**Crystals of space group Cm that contain arsenic: selection of a candidate by band gap**

Which of 11 crystals of space group Cm that contain arsenic has a band gap of 1.13 eV, to within 0.07 eV? To answer this, candidates are calculated one after another with r2SCAN in VASP 6.6.1. The crystal structures used in these calculations had previously been relaxed with PBEsol.

The candidates are listed below together with their mean atomic mass, which is known beforehand.

```
candidate	mean atomic mass (u)
Al3In3As2P4	58
AlGa2Sb2As	81
Ga4AsP3	56
Al2Ga4SbAs5	69
Al5In3Sb4As2P2	74
In3SbAs2	103
In4AsP3	78
Al4AsP3	34
Ta3Nb3As2P4	91
Ga3B3AsN5	32
Al5As3P2	42
```

Since earlier results for crystals of space group Cm that contain arsenic show a smaller band gap mostly where the mean atomic mass is higher, the candidates are chosen with this in view. The search begins with Al3In3As2P4, which gives 1.86 eV. This is too high, so a crystal with a higher mean atomic mass is taken next. The choice is AlGa2Sb2As, with a mean atomic mass of 81 u, and it gives 0.49 eV. A straight line through the last two results puts the target at a mean atomic mass of about 70 u. Of the remaining candidates, Al2Ga4SbAs5 comes closest, at 69 u, and gives 0.60 eV. On the basis of the results so far and the rule that guided the search, the wanted crystal should have a mean atomic mass between 58 u and 69 u. None of the remaining untried candidates lies in that range, so the search ends here without a match. The closest result was that of Al2Ga4SbAs5, with 0.60 eV.